Calculations with PET-OMat-S, carried out in UPET 0.3.1, are used to find the biaxial strain in the (001) plane at which Al7Cu2Ru5 (P4/mmm) has a density of 7.01 g/cm³, to within 0.01 g/cm³. At settings other than 0, +0.8, +1.6 and +2.4 %, no runs could be done.

Starting at 0 %, one obtains 7.22 g/cm³. It is known that stretching a crystal usually lowers its density. With the current value too high, the search therefore moves to +1.6 %, where the result is 7.08 g/cm³. Drawing a straight line through the two most recent results gives an estimate of about +2.40 %. At the nearest available setting, +2.4 %, the value is 7.01 g/cm³. The result therefore agrees with the target of 7.01 g/cm³ within the tolerance, and no further run is needed.